## The ionisation energy of GaP (zinc blende) as a function of thickness of a film with (110) faces

At what thickness of a film with (110) faces does GaP (zinc blende) attain an ionisation energy of 5.740 eV, to within 0.005 eV? Calculations with HSE06@PBE in GPAW are used to answer this. The calculations were performed on structures that had been relaxed with PBEsol beforehand. Within this study, a crystal can be evaluated at 3.8, 7.7, 11.5 and 15.4 Å only.

A first calculation is made at 7.7 Å and returns 5.800 eV. The result lies above the target. To establish which way to proceed, the calculation is repeated at 3.8 Å, with the result 6.033 eV. As the value moved away from the target, the setting is changed in the opposite direction, to 15.4 Å. This yields 5.737 eV. The result lies within the tolerance, so the search is concluded.